Here, 8 crystals that contain antimony are candidates. One of them should have an effective hole mass of 0.28 mₑ, within 0.01 mₑ. The candidates are calculated one by one with HSE06, using VASP.

For each candidate, minimum direct gap has already been calculated. The results are given in the table.

| candidate | structure | minimum direct gap (eV) |
|---|---|---|
| CsZnSb | P-6m2 | 1.1 |
| B2SbAs | Cm | 1.3 |
| GaIn6Sb7 | R3 | 0.3 |
| ZnAlSbSe | R3m | 1.0 |
| ZnSiBiSb | I2_12_12_1 | 0.4 |
| B8SbAsP6 | Amm2 | 1.8 |
| AgSbSeS | R3m | 1.3 |
| AlHgSbSe | R3m | 0.5 |

Earlier results for crystals that contain antimony show that those with a larger minimum direct gap mostly have a larger effective hole mass. This is used to guide the choice.

A first calculation is made for AlHgSbSe. It gives 0.16 mₑ.

This is too low. So a crystal with a larger minimum direct gap is taken next: B2SbAs, with 1.3 eV. It gives 0.28 mₑ.

With this crystal, the search is complete after two runs.